## SiGe6Sn5 (P3m1): setting the density with the biaxial strain in the (11-20) plane

Using GFN1-xTB in tblite 0.8.0, we look for the biaxial strain in the (11-20) plane that brings the density of SiGe6Sn5 (P3m1) to 5.461 g/cm³, with a tolerance of 0.008 g/cm³. The available settings are limited to -3, -2, -1 and 0 %.

At 0 %, the first calculation yields 5.312 g/cm³. Our current value is too low, and stretching a crystal usually lowers its density. The search therefore moves to -2 %, which gives 5.407 g/cm³. Drawing a straight line through the last two results, we expect the target near -3.1 %. We take the closest available setting, -3 %, and get 5.464 g/cm³. This lies within the tolerance around the target of 5.461 g/cm³, and the search stops after three runs.